NbFe2 (P6_3/mmc): setting the maximum atomic spin moment by means of biaxial strain in the (0001) plane

The question addressed here is which biaxial strain in the (0001) plane gives NbFe2 (P6_3/mmc) a maximum atomic spin moment of 1.32 μB, with a tolerance of 0.01 μB. The answer is obtained from PBE calculations in GPAW 26.7.0. The set of admissible settings is restricted to -1, 0, +1 and +2 %.

A first calculation is carried out at 0 %. It gives 1.39 μB. This is too high. Since a single run does not show in which direction to move, a second run is made at +2 %, giving 1.47 μB. The straight line through the two latest results crosses the target at about -1.7 %. Accordingly, the next run is made at -1 %, the closest available setting. It gives 1.32 μB. The result matches the target within the tolerance, and the workflow stops after three runs.